# Candidate search for a given maximum zone-centre phonon frequency without LO shift among crystals that contain lead

Among 13 crystals that contain lead, one with a maximum zone-centre phonon frequency without LO shift of 231.93 cm⁻¹ ± 30.00 cm⁻¹ is sought. Each candidate is calculated in turn, using PET-OMat-S in UPET.

For each candidate, the volume per atom is already available from earlier calculations. Values are listed below.

```
candidate           volume per atom (Å³)
Co2Sn3Pb (Fmm2)                   19.253
BePbSeS (Pmm2)                    24.757
Si4SnPbC4 (P3m1)                  15.146
CdCo4PbB4 (Cmmm)                  11.178
CdPbTeSe (Pmm2)                   38.461
Li2AgPb (F-43m)                   19.236
Li6ScPb (R-3m)                    19.753
MnPbO3 (P6_3/mmc)                 13.338
CuHgPb2O4 (P4/mmm)                17.212
HfGe5Pb4 (I-4)                    32.599
Pb4Se3S (P-6m2)                   35.906
Ga8Pb3 (Immm)                     23.351
Na2Au2GePb (Cm)                   23.655
```

Among crystals that contain lead, a larger volume per atom mostly goes with a lower maximum zone-centre phonon frequency without LO shift, according to earlier results. The search uses this.

1. Candidate 1, Li2AgPb: maximum zone-centre phonon frequency without LO shift 292.53 cm⁻¹.
2. A candidate with a larger volume per atom should bring the value down. The next one is Li6ScPb, whose volume per atom is 19.753 Å³, and it gives 344.28 cm⁻¹.
3. Li6ScPb moves the value away from the target. The rule of thumb fails here, and volume per atom is not the only factor. The search continues. A candidate with a larger volume per atom should bring the value down. The next one is Ga8Pb3, whose volume per atom is 23.351 Å³, and it gives 220.11 cm⁻¹.

This crystal satisfies the search for 231.93 cm⁻¹. Total: three runs.